A Debye temperature of 226.70 K, within 10.00 K, was sought among 13 crystals of the Cu3Au type by calculating one candidate at a time with PBE in VASP 6.6.1. The mean atomic mass of each candidate is already known and is listed below.

| candidate | mean atomic mass (u) |
|---|---|
| YIn3 | 108 |
| NiCu3 | 62 |
| LuIn3 | 130 |
| LiCd3 | 86 |
| YGa3 | 75 |
| NiAg3 | 96 |
| YAl3 | 42 |
| Al3Rh | 46 |
| AgPd3 | 107 |
| Au3Pd | 174 |
| YTl3 | 176 |
| Pt3Pb | 198 |
| LaTl3 | 188 |

For crystals of the Cu3Au type, earlier results indicate that the Debye temperature is mostly lower where the mean atomic mass is higher. This was taken into account when the candidates were chosen.

The search was begun with NiCu3, for which 353.03 K was obtained. A crystal with a higher mean atomic mass was needed after this high value, and LuIn3, at 130 u, was calculated, giving 185.90 K. A straight line through the last two results indicates a mean atomic mass near 113 u. Among those left, YIn3 (108 u) is nearest and gave 212.96 K. According to a linear estimate, a mean atomic mass of about 97 u is required. The nearest candidate left is NiAg3, at 96 u, which gave 230.28 K. The result matches the target of 226.70 K, and the search among the crystals was ended.